Target mean nearest-neighbour distance of Ta3CrMo2N6 (C2/m) by varying the biaxial strain in the (001) plane

Using Quantum ESPRESSO 7.5 and PBE, we sought the biaxial strain in the (001) plane at which the mean nearest-neighbour distance of Ta3CrMo2N6 (C2/m) comes to 2.145 Å, with a tolerance of 0.001 Å. Runs are available only at -2.25, -1.5, -0.75 and 0 %.

The run at 0 % comes first and gives 2.161 Å.

-0.75 % is run next, because the value is too high and stretching a crystal usually moves its atoms apart. It gives 2.155 Å.

From a straight line through the last two runs, the estimate is -2.00 %. The run at -2.25 %, nearest to it, gives 2.143 Å.

With the target between the values at -2.25 % and -0.75 %, a run at -1.5 % follows, giving 2.149 Å.

Neither -2.25 % nor -1.5 %, which are neighbours among the available settings, gives a result within tolerance, although 2.145 Å lies between the two. The nearest result is 2.143 Å, from -2.25 %. Interpolating linearly gives about -2.00 %.

In order of execution, the runs were as follows.

\begin{tabular}{lr}
\hline
strain (\%) & mean nearest-neighbour distance (Å) \\
\hline
0 & 2.161 \\
-0.75 & 2.155 \\
-2.25 & 2.143 \\
-1.5 & 2.149 \\
\hline
\end{tabular}